Which of 8 crystals of space group C2 comes to an effective hole mass of 3.03 mₑ, give or take 0.09 mₑ? To find out, AM05 calculations in VASP 6.6.1 are run for one candidate at a time. Structural relaxation was done separately, with r2SCAN, prior to the calculations reported here. The following table gives, for each candidate, the band gap obtained in earlier calculations.

```
candidate,band gap (eV)
ScAlCdTe2S2,1.662
Si8Ge7C,0.313
Zr3Ge3N8,1.591
WSnO5,2.228
TiSi2GeO8,4.418
Zn2Ge2SbP3,0.674
Hf3Ge3N8,1.785
AlInCdTe2S2,1.147
```

Among crystals of space group C2, a larger band gap has generally gone together with a larger effective hole mass in earlier results, which helps to decide which candidate to try.

1. First to be calculated is Si8Ge7C, which comes out at 0.21 mₑ.
2. The value is too low, which points to a larger band gap. The next choice, WSnO5 at 2.228 eV, yields 3.02 mₑ.

The value is close enough to the target of 3.03 mₑ, so the search ends with this crystal.